For NbAl3 (I4/mmm), runs with HSE06 in the unnamed plane-wave code search for the share of Al replaced by In that brings the lattice parameter c to 8.664 Å, within 0.004 Å. At settings other than 0, 2.08, 3.7 and 6.67 %, no runs can be done.

First run: 3.7 %, giving 8.629 Å. That is too low, and one run does not show which way to go, so a second run follows at 6.67 %. It gives 8.665 Å. Target reached: 6.67 % gives 8.665 Å, close enough to 8.664 Å, after two runs in all. Between the runs, an interpolation places exactly 8.664 Å at about 6.59 %.